**Screening cadmium-doped crystals for a target change in volume per atom**

Here is how I searched 9 cadmium-doped crystals for a change in volume per atom of 0.97 %, within 0.10 %. The runs used PET-OMat-S in UPET, one candidate at a time.

These are the distances to the site's neighbours from earlier calculations, one per candidate.

\begin{tabular}{lrrr}
\hline
candidate & crystal structure & defect & mean distance to neighbours (Å) \\
\hline
Al2In3Sb3As2 & R3m & Cd-doped, cell of 30 atoms & 2.8021 \\
ScGa2InO6 & P-3m1 & Cd-doped, cell of 30 atoms & 2.1993 \\
Al7GaN8 & Cmmm & Cd-doped, cell of 32 atoms & 2.2293 \\
ScGaCu2O4 & P-3m1 & Cd-doped, cell of 32 atoms & 2.2577 \\
Li2AlGaO4 & C2/m & Cd-doped, cell of 32 atoms & 2.2153 \\
Al2SbP & Pmm2 & Cd-doped, cell of 24 atoms & 2.6350 \\
GaP & wurtzite & Cd-doped, cell of 36 atoms & 2.5193 \\
Al2InN3 & Cmc2\_1 & Cd-doped, cell of 24 atoms & 2.2231 \\
ScBiTeO2 & I4mm & Cd-doped, cell of 25 atoms & 2.4297 \\
\hline
\end{tabular}

Earlier results help here. For cadmium-doped crystals, those with a larger distance to the site's neighbours mostly show a smaller change in volume per atom. So the distance to the site's neighbours guides the search.

The first candidate was Cd-doped Al7GaN8. Its change in volume per atom came out at 3.66 %.

That is too high, so I picked a crystal with a larger distance to the site's neighbours: Cd-doped Al2In3Sb3As2, at 2.8021 Å. It gave 0.80 %.

The result was below the target. So I went to a smaller distance to the site's neighbours and chose Cd-doped Al2SbP (2.6350 Å). That gave 1.57 %.

The search came up empty after three runs. For a target of 0.97 %, the results and the search rule say the distance to the site's neighbours should lie between 2.6350 Å and 2.8021 Å. No untried candidate does. Cd-doped Al2In3Sb3As2 was the closest, at 0.80 %.